Minimum direct gap among crystals of three elements

This search looks for a crystal among 12 crystals of three elements whose minimum direct gap comes to 2.0 eV, to within 0.2 eV. Each is calculated in turn with mBJ in VASP. Before this step, each structure was relaxed with PBE. Available beforehand: mean atomic mass for every candidate.

| candidate | structure | mean atomic mass (u) |
|---|---|---|
| AlInO3 | I4/mcm | 38 |
| ScAlO3 | R3c | 24 |
| Ga4SbAs3 | Amm2 | 78 |
| Na2AuP | Cmcm | 68 |
| K2SiO3 | C2/c | 26 |
| Ga2TeS | Ima2 | 75 |
| BeSO4 | I-4 | 18 |
| LiAgF2 | P6_3/mmc | 38 |
| NaReO4 | I4_1/a | 46 |
| Ga3InAs4 | P-43m | 78 |
| MnSnO3 | R-3 | 44 |
| Sr4P2O | I4/mmm | 61 |

Among crystals of three elements, earlier results link a higher mean atomic mass to a smaller minimum direct gap in most cases. The search uses this to pick the next candidate. Run 1, Ga4SbAs3: 0.4 eV. This lies below the target. A crystal with a lower mean atomic mass is tried next: Na2AuP, at 68 u. The result is 1.3 eV. The last two points, joined by a straight line, reach the target at mean atomic mass ≈ 60 u. Next Sr4P2O (61 u): 2.0 eV. Target met. This crystal ends the search after three runs.